The question is which of these 15 crystals of three elements has a minimum direct gap of 4.197 eV, within 0.200 eV. The minimum direct gap is calculated with HSE06 in the unnamed code, one candidate at a time. Earlier calculations already provide the volume per atom of all candidates:

| candidate | structure | volume per atom (Å³) |
|---|---|---|
| Ca2SiO4 | I4/mmm | 10.6 |
| Ba2SnO4 | I4/mmm | 16.3 |
| Ag2SeO4 | Fddd | 15.3 |
| YTaO4 | C2/c | 12.2 |
| Ag2SO3 | P2_1/c | 15.3 |
| Sc2InN3 | C2/c | 11.7 |
| Al2In3N5 | R3m | 13.4 |
| Ga3As2P | I-4m2 | 22.1 |
| InCuO2 | R-3m | 13.7 |
| ZrSiO4 | I4_1/amd | 10.9 |
| BaSrO2 | P4/mmm | 19.3 |
| GeSnS4 | I-4 | 27.1 |
| MgGeO3 | R-3 | 9.7 |
| Mg6SeS5 | P-62m | 18.1 |
| W2SO5 | P4mm | 19.2 |

For crystals of three elements, earlier results link a larger volume per atom to a smaller minimum direct gap in most cases. This is used to pick the next candidate.

The first candidate is Ba2SnO4, with a minimum direct gap of 4.808 eV.

To bring the value down, the next candidate has a larger volume per atom: Mg6SeS5 (18.1 Å³). The result is 4.231 eV.

That matches the target within the tolerance, so the search stops with this crystal.